The 13 crystals of four elements considered here are calculated one at a time with HSE06 in VASP 6.6.1, until one gives a band gap of 1.541 eV within 0.200 eV. Structural relaxation had been carried out earlier with PBEsol.

The mean atomic mass of each candidate is already known and is listed below.

| candidate | mean atomic mass (u) |
|---|---|
| GaB3Sb2P2 (Cmm2) | 51 |
| Pt4Te2Se3S3 (Pm) | 114 |
| ScCr2CuSe6 (R3) | 69 |
| YAlIn2N4 (Pm) | 50 |
| MgZn2Se2S (Cmc2_1) | 58 |
| Hg2BiSbAs2 (Pm) | 147 |
| CsPbI2Cl (Pmmm) | 126 |
| La2ScFeO6 (P4/mmm) | 47 |
| ScAl2BiO6 (R3) | 40 |
| Li2TiWO6 (P4/m) | 34 |
| GaInSbN (Pm) | 80 |
| TiPbSO2 (P4/mmm) | 64 |
| Sr2NiTeO6 (C2/m) | 46 |

For crystals of four elements, earlier calculations indicate that the band gap is mostly smaller where the mean atomic mass is higher. The selection of candidates follows this trend.

1. For GaB3Sb2P2, the first candidate, the band gap comes out at 0.252 eV.
2. The value lies below the target, so Li2TiWO6, whose mean atomic mass of 34 u is lower, is calculated next, giving 2.839 eV.
3. With the result above the target, YAlIn2N4 follows, having a mean atomic mass of 50 u, which is higher. Its result is 1.606 eV.

As the value meets the target of 1.541 eV within the tolerance, the search ends with this crystal.